Searching crystals that contain zinc for a target formation energy

The question here is which of 9 crystals that contain zinc has a formation energy of −0.824 eV/atom, within 0.050 eV/atom. We calculate the formation energy one candidate at a time, with SevenNet-0+D3(BJ) in SevenNet.

From earlier calculations, the volume per atom of every candidate is already known:

| candidate | volume per atom (Å³) |
|---|---|
| MgZnSn2O6 (R3) | 11.57 |
| InGaZnO4 (R3m) | 11.94 |
| ZnIn2Se4 (Aem2) | 26.77 |
| Zn2SiO4 (I-42d) | 11.59 |
| ZnBe5O6 (Cm) | 7.63 |
| MgZn2S3 (C222) | 20.43 |
| Zn2CdO3 (Cmc2_1) | 13.47 |
| MgZnCd2S4 (P3m1) | 22.98 |
| Mg2Zn2CdO5 (R3m) | 12.90 |

For crystals that contain zinc, earlier calculations suggest that volume per atom and formation energy tend to rise together. The choice of the next candidate follows this trend. For MgZn2S3, the first candidate, we get −1.070 eV/atom. Since we fell short, the next choice is MgZnCd2S4, with a larger volume per atom of 22.98 Å³. Its result is −0.912 eV/atom. We need to go up, so we try ZnIn2Se4, whose volume per atom of 26.77 Å³ is larger. The calculation gives −0.577 eV/atom. Summary of the search: the results so far, together with the rule that steered it, place the wanted volume per atom between 22.98 Å³ and 26.77 Å³. None of the candidates left untried falls within those bounds, so the search ends with no match. The closest value came from MgZnCd2S4, at −0.912 eV/atom.